The share of Ni replaced by Au at which the lattice parameter a of NiS (NiAs type) comes to 3.458 Å, within 0.005 Å, is sought. Calculations were performed with PET-OMat-S in UPET. No settings other than 0, 5.56, 8.33 and 16.67 % were considered in the calculations.

First, a run at 16.67 % is performed, giving 3.527 Å. The extreme setting used first gave too high a value. Consequently, only the settings on one side were left to be tried, and the run with 8.33 % followed, yielding 3.483 Å. By a linear estimate from the last two runs, the target lies at about 3.6 %. The run is made at the nearest available setting, 5.56 %, and gives 3.474 Å. A linear estimate through the last two results gives about 0.6 %. The closest available setting, 0 %, is used next and yields 3.447 Å. Between the neighbouring settings 0 % and 5.56 % the result passes through the target 3.458 Å, but neither setting gives a value within the tolerance. A straight line through the two results meets the target at about 2.3 %. The closer setting is 0 %, with 3.447 Å.